# A wanted density of states near the Fermi level for Ti3WSi3Ge (Pm) by adjusting the biaxial strain in the (001) plane

Calculations with RPBE+SOC in the unnamed plane-wave code are used to find the biaxial strain in the (001) plane at which the density of states near the Fermi level of Ti3WSi3Ge (Pm) equals 0.644 states/eV per atom within 0.008 states/eV per atom. The calculations start from structures already relaxed with r2SCAN. Runs are restricted to -1.2, 0, +1.2 and +2.4 %, and the search is confined to these settings.

Starting at 0 %, the result is 0.519 states/eV per atom. The value is too low. One run gives no direction, so the next run is at -1.2 %, giving 0.485 states/eV per atom. The last step went the wrong way, so +1.2 %, on the other side, comes next. It gives 0.571 states/eV per atom. A linear estimate puts the target at roughly +3.2 %, so the next run is at +2.4 %, the closest setting. It gives 0.646 states/eV per atom. This is within the tolerance. The search is complete after four runs.